The search covers 8 crystals that contain sulfur, looking for a maximum zone-centre phonon frequency without LO shift of 329.3 cm⁻¹ with a tolerance of 10.0 cm⁻¹. Each candidate is calculated separately with PBE in the unnamed code.

The mean atomic mass of each candidate is already known and listed below.

<table>
<tr><th>candidate</th><th>structure</th><th>mean atomic mass (u)</th></tr>
<tr><td>ZnHg3Se3S</td><td>R3m</td><td>117</td></tr>
<tr><td>Li3PSe2S2</td><td>Fmm2</td><td>34</td></tr>
<tr><td>Hg2TeS</td><td>P4/mmm</td><td>140</td></tr>
<tr><td>ZrAgS2</td><td>R3m</td><td>66</td></tr>
<tr><td>CaTiSO2</td><td>P3m1</td><td>30</td></tr>
<tr><td>MgS2</td><td>P6_3/mmc</td><td>29</td></tr>
<tr><td>NbSn3S8</td><td>R-3m</td><td>59</td></tr>
<tr><td>Hf4SeS7</td><td>R3m</td><td>85</td></tr>
</table>

Earlier results for crystals that contain sulfur show that those with a higher mean atomic mass mostly have a lower maximum zone-centre phonon frequency without LO shift, and this guides the choice of candidates.

The first candidate is Li3PSe2S2, with a maximum zone-centre phonon frequency without LO shift of 520.3 cm⁻¹. A value that is too high calls for a higher mean atomic mass, so Hf4SeS7, whose mean atomic mass is 85 u, is calculated next, giving 319.5 cm⁻¹. This crystal is the one sought, which ends the search after two runs.